For MgO (rock salt), we search for the biaxial strain in the (111) plane that yields a mean nearest-neighbour distance of 2.1052 Å, allowing a deviation of 0.0020 Å. Each trial is a calculation with rigid-ion Morse in LAMMPS. For this question we are restricted to runs at -1.5, 0, +1.5 and +3 %.

The search opens with a run at +1.5 %, and the result is 2.1347 Å. The result up to this point is too high. It is known that stretching a crystal usually moves its atoms apart, so the setting has to be shifted accordingly, and with -1.5 % the calculation gives 2.1058 Å. This meets the target of 2.1052 Å within the tolerance, and so the search is finished.